Adjusting share of Sc replaced by Al to reach a target lattice parameter a for Sc5InN6 (C2/m)

I want the share of Sc replaced by Al that brings the lattice parameter a of Sc5InN6 (C2/m) to 9.40 Å, within 0.04 Å, and I find it through PBEsol calculations in VASP 6.6.1. In this workflow I am limited to the settings 0, 40, 60, 80 and 100 %.

My first run is at 60 % and gives 9.68 Å. That is too high, and one run does not tell me which way to go, so I make a second run at 0 %. It gives 10.08 Å. Since the result moved away from the target, I go the other way, to 80 %, and get 9.47 Å. The direction was right, but the step fell short, so the next run is at 100 %. It yields 9.29 Å. Between the neighbouring settings 80 % and 100 % the result passes 9.40 Å, but it lands within the tolerance at neither. The nearest result is 9.47 Å, at 80 %. A straight-line estimate places the target at about 88 %.

All runs described so far are summarized below, listed in the order they were made.

\begin{tabular}{lr}
\hline
share replaced (\%) & a (Å) \\
\hline
60 & 9.68 \\
0 & 10.08 \\
80 & 9.47 \\
100 & 9.29 \\
\hline
\end{tabular}